Screening of crystals of space group Cm that contain sulfur for a given minimum direct gap

The goal is a crystal with a minimum direct gap of 1.63 eV, within 0.05 eV. The candidates are 13 crystals of space group Cm that contain sulfur. We compute them one after another with LDA in SIESTA. For each candidate, the formation energy is known from previous calculations. These values are shown below.

| candidate | formation energy (eV/atom) |
|---|---|
| In3Se2S | -0.546 |
| CaCu2SnSe3S | -0.643 |
| WMo3Se2S6 | -1.042 |
| Na2MgSnSe3S | -0.909 |
| Al3Se2S | -0.814 |
| Ga3Se2S | -0.631 |
| MgCd3Se2S2 | -0.799 |
| Cd4TeSe2S | -0.494 |
| Cd4TeS3 | -0.558 |
| WMoS4 | -1.154 |
| Zn3Cd3Te5S | -0.317 |
| GaInSeS | -0.580 |
| CaMg2CdS4 | -1.451 |

Earlier results for crystals of space group Cm that contain sulfur show that a higher formation energy mostly goes with a smaller minimum direct gap. This trend guides the choice of candidates.

The search begins with WMo3Se2S6. Its minimum direct gap is 1.40 eV. The result undershoots. A lower formation energy should help, so we take WMoS4 (-1.154 eV/atom). It returns 1.60 eV. With this result inside the tolerance, the search identifies this crystal and stops.